We look for the strain along [010] under uniaxial stress that brings the mean nearest-neighbour distance of Ba2CuO3 (Immm) to 2.1844 Å, allowing a tolerance of 0.0006 Å. The calculations use PBEsol in VASP. Calculations are available only at -2.4, -1.2, 0, +1.2 and +2.4 %, so the answer has to be one of these settings.

We begin at 0 % and obtain 2.1833 Å. The value is below the target. With only one point we cannot tell the direction, so we try +2.4 % as well, which gives 2.1788 Å.

The last step went the wrong way, so the next run is at -1.2 %, on the other side. It gives 2.1863 Å. The results for the adjacent settings -1.2 % and 0 % straddle 2.1844 Å, and neither is close enough. Of the two, 0 % is nearer, giving 2.1833 Å. Drawing a straight line between the two results, one would expect to reach the target at about -0.4 %.

The following table summarises each run in turn, from first to last.

```
strain (%)  mean nearest-neighbour distance (Å)
0                                        2.1833
2.4                                      2.1788
-1.2                                     2.1863
```